Among 14 crystals that contain magnesium, the one with a volume per atom of 34.19 Å³, within 0.90 Å³, is sought. The volume per atom is calculated for one candidate at a time, with r2SCAN+rVV10 in the unnamed plane-wave code. The mean atomic mass is already known for each candidate. It is listed below.

| candidate | structure | mean atomic mass (u) |
|---|---|---|
| MgZnS2 | P3m1 | 38.5 |
| Mg5CdPb6O12 | I4mm | 69.5 |
| MgCdTe2 | R3m | 98.0 |
| MgZnCd2S2O2 | Amm2 | 51.3 |
| Mg4Cd3O7 | C2/m | 39.0 |
| MgCd2Pb3O6 | Imm2 | 80.6 |
| MgB2 | P6/mmm | 15.3 |
| Sr2MgNb2PbO9 | P-3m1 | 49.1 |
| Mg2Bi2Te5 | P-3m1 | 122.7 |
| Mg2Zn3CdO6 | R3 | 37.8 |
| MgZnO2 | Pmn2_1 | 30.4 |
| MgHfN2 | P3m1 | 57.7 |
| MgCdPb2O4 | I4mm | 76.9 |
| BaMg4Si3 | P4/mmm | 39.9 |

Among crystals that contain magnesium, a higher mean atomic mass has mostly been found together with a larger volume per atom. The choice of candidates is guided by this.

The first choice is BaMg4Si3, with a result of 22.65 Å³. The value is too low. The next candidate, MgCd2Pb3O6, has a higher mean atomic mass (80.6 u). For it, 17.57 Å³ is obtained. For MgCd2Pb3O6, the value moved the wrong way. The mean atomic mass is therefore not the only factor. The search goes on. Being too low, the value calls for a higher mean atomic mass. For Mg2Bi2Te5, with 122.7 u, the result is 34.63 Å³. The crystal sought has therefore been found.